Locating a target density among crystals of space group P3m1

To find a crystal among 12 crystals of space group P3m1 whose density is 6.444 g/cm³, within 0.100 g/cm³, we run PBE+D3(BJ) calculations in GPAW for one candidate at a time.

The candidates and their known mean atomic mass are these:

| candidate | mean atomic mass (u) |
|---|---|
| AuBiS2 | 117.52 |
| NbWTe2S2 | 99.34 |
| AuSbPBr | 107.40 |
| ZnHgAsI | 116.95 |
| In8Se5S3 | 88.10 |
| VAsCl | 53.77 |
| Zr4Se3S5 | 63.51 |
| PtPBr | 101.99 |
| TaMo2SnSe3S5 | 74.06 |
| TiMo3Se3S5 | 61.08 |
| Nb2TeSe2S | 83.90 |
| Be2BiI | 88.48 |

For crystals of space group P3m1, a higher mean atomic mass mostly goes with a higher density, as earlier results show. We use this to choose among the candidates.

A first calculation for AuBiS2 yields a density of 7.350 g/cm³.

The result is too high. Following the rule of thumb, we pick NbWTe2S2, which has a lower mean atomic mass of 99.34 u, and obtain 7.748 g/cm³.

The result for NbWTe2S2 moved away from the target, against the rule of thumb, so the mean atomic mass is evidently not all that matters. Since the result is too high, we move to TaMo2SnSe3S5, whose mean atomic mass of 74.06 u is lower. Its result is 6.252 g/cm³.

Joining the two most recent results by a straight line, the target should lie at a mean atomic mass of roughly 77.30 u. We therefore try Nb2TeSe2S (83.90 u) and obtain 6.469 g/cm³.

This is the crystal we wanted, and the search ended after four runs.